A change in volume per atom of 1.263 %, within 0.060 %, is sought among 13 cadmium-doped crystals that contain gold. The change in volume per atom of each candidate is obtained separately from a PET-OMAD-S calculation in UPET.

Values of the distance to the site's neighbours from earlier calculations are available for all candidates and are shown below.

<table>
<tr><th>candidate</th><th>crystal structure</th><th>defect</th><th>mean distance to neighbours (Å)</th></tr>
<tr><td>Ni4CuAuSn2</td><td>R-3m</td><td>Cd-doped, cell of 32 atoms</td><td>2.778</td></tr>
<tr><td>La2Al6AgAu</td><td>P4mm</td><td>Cd-doped, cell of 30 atoms</td><td>2.723</td></tr>
<tr><td>Mg3Au</td><td>P6_3/mmc</td><td>Cd-doped, −0.8% biaxial strain in the (0001) plane, cell of 32 atoms</td><td>2.951</td></tr>
<tr><td>NaAu2</td><td>cubic Laves</td><td>Cd-doped, cell of 24 atoms</td><td>3.244</td></tr>
<tr><td>ZrAu2</td><td>I4/mmm</td><td>Cd-doped, cell of 27 atoms</td><td>2.926</td></tr>
<tr><td>CuAu</td><td>P4/mmm</td><td>Cd-doped, cell of 32 atoms</td><td>2.747</td></tr>
<tr><td>Ti6AuIr</td><td>Pm-3</td><td>Cd-doped, cell of 32 atoms</td><td>2.856</td></tr>
<tr><td>CuAu5Sn6</td><td>C2/m</td><td>Cd-doped, cell of 36 atoms</td><td>2.887</td></tr>
<tr><td>Mg2Zn2AgAu</td><td>P-6m2</td><td>Cd-doped, cell of 36 atoms</td><td>2.700</td></tr>
<tr><td>AgAuPd2</td><td>P2/m</td><td>Cd-doped, cell of 32 atoms</td><td>2.833</td></tr>
<tr><td>InAuTe2</td><td>P3m1</td><td>Cd-doped, cell of 36 atoms</td><td>2.850</td></tr>
<tr><td>Au5Sb</td><td>R32</td><td>Cd-doped, cell of 24 atoms</td><td>2.907</td></tr>
<tr><td>LuInAu2</td><td>Heusler</td><td>Cd-doped, cell of 32 atoms</td><td>2.944</td></tr>
</table>

Within cadmium-doped crystals that contain gold, previous results suggest that a larger distance to the site's neighbours usually comes with a smaller change in volume per atom, so the distance to the site's neighbours serves as a guide.

The search opens with Cd-doped AgAuPd2, for which the result is 0.810 %. That is too low, so a crystal with a smaller distance to the site's neighbours is chosen next: Cd-doped CuAu, whose distance to the site's neighbours is 2.747 Å. It gives 0.476 %. The rule of thumb fails for Cd-doped CuAu, whose result lies further from the target than before. Evidently the distance to the site's neighbours is not the only factor, and the search proceeds. Since the result lies below the target, the next candidate should have a smaller distance to the site's neighbours. The crystal Cd-doped Mg2Zn2AgAu, with 2.700 Å, gives 1.269 %. This meets the target of 1.263 % within the tolerance, so this crystal is the match, after three runs.